The biaxial strain in the (001) plane that gives ZrI4 (P-43m) a chosen volume per atom

Here, rev-vdW-DF2 calculations in VASP locate the biaxial strain in the (001) plane that gives ZrI4 (P-43m) a volume per atom of 47.05 Å³ to within 0.10 Å³. Runs are possible at -2, -1, 0, +1 and +2 % only.

Starting at 0 %, the calculation gives 46.41 Å³. So far the result is too low, and stretching a crystal usually gives it more volume. The next run therefore uses +2 % and yields 47.62 Å³. By a linear estimate from the last two runs, the target lies at about +1.1 %. At the nearest setting, +1 %, the result is 47.01 Å³. With this result inside the tolerance, the search concludes after three runs.